**Adjusting biaxial strain in the (110) plane to obtain a given minimum direct gap for GaP (zinc blende)**

At which biaxial strain in the (110) plane does the minimum direct gap of GaP (zinc blende) come to 1.25 eV, within 0.02 eV? I settle this with LDA calculations in GPAW. The geometries had been relaxed with r2SCAN before I ran these calculations. The protocol allows runs at -1, 0, +1 and +2 % and at no other settings.

I start at 0 %. The result is 1.68 eV. Too high so far. Since a single point does not tell me the direction, I run at +1 % as well and obtain 1.47 eV.

A straight line through the last two runs reaches the target at about +2.0 %. The nearest available setting is +2 %, which gives 1.26 eV. This is close enough to 1.25 eV, so no further run is needed.

All runs described so far are summarized below in the order in which I carried them out.

```
strain (%)  minimum direct gap (eV)
0                              1.68
1                              1.47
2                              1.26
```